The aim was to identify which of 12 crystals of three elements had a transverse speed of sound of 1.9 km/s within 0.1 km/s. Candidates were calculated one after the other with BEEF-vdW in VASP 6.6.1. The mean nearest-neighbour distance of each candidate, known from earlier calculations, is listed below.

| candidate | structure | mean nearest-neighbour distance (Å) |
|---|---|---|
| NaBeBi | P6_3/mmc | 2.807 |
| InFeCo2 | Heusler | 2.599 |
| TlAgS2 | I-42d | 2.602 |
| AlAgTe2 | I-42d | 2.713 |
| Zn3GaN4 | P-43m | 1.975 |
| W2SiGe3 | Amm2 | 2.673 |
| Fe2CoGe | F-43m | 2.480 |
| Fe2CoPb | F-43m | 2.662 |
| TaV3C4 | Pm-3m | 2.132 |
| Ba3InO | Pm-3m | 3.004 |
| Y3AlO | Pm-3m | 2.564 |
| HfSiS4 | I4_1/amd | 2.213 |

Among crystals of three elements, a larger mean nearest-neighbour distance had mostly gone with a lower transverse speed of sound in earlier results, and this was used to select the next candidate.

For HfSiS4, calculated first, the transverse speed of sound came out as 3.2 km/s. To lower the result, we selected InFeCo2, whose mean nearest-neighbour distance of 2.599 Å was larger, and obtained 2.6 km/s. Since the value exceeded the target, the next candidate was chosen with a larger mean nearest-neighbour distance. The calculation for NaBeBi (2.807 Å) yielded 1.9 km/s. The search among crystals ended here, as this candidate matched the target within the tolerance.